Finding the biaxial strain in the (001) plane at which the strain normal to the plane of YCr5Fe7 (Imm2) is 1.4 %, within 0.1 %, took several PBEsol calculations in VASP 6.6.1, which I describe below. I should add that I can only run the calculations at -2, -1, +1 and +2 % and at nothing in between.

At +2 %, the first calculation came out at -1.4 %.

The value so far was too low, and since a crystal that is stretched in a plane usually gets thinner across it, the next setting had to lie on the side that corrects this. I chose -1 %, which gave 0.7 %.

A straight line through the last two runs reaches the target at about -2.0 %, and the nearest setting available is -2 %, which gave 1.4 %.

Since this lies within the tolerance, the search was complete after three runs.